At which biaxial strain in the (001) plane does the density of states near the Fermi level of TiGeSnC (Pmm2) come to 0.631 states/eV per atom, within 0.004 states/eV per atom? This was answered with PBE calculations in GPAW. Runs were possible only at -1, -0.5, 0, +0.5 and +1 %.

Run 1 was made at -0.5 % and gave 0.605 states/eV per atom.

One run below the target left the direction open, so the next was made at 0 %. It gave 0.622 states/eV per atom.

The last step went the right way but not far enough, so the next run was at +0.5 %. It gave 0.644 states/eV per atom.

Between 0 % and +0.5 %, adjacent among the available settings, the result passed through 0.631 states/eV per atom. Neither run was within the tolerance, however. The best was 0 % (0.622 states/eV per atom). Linear interpolation placed the target at roughly +0.20 %.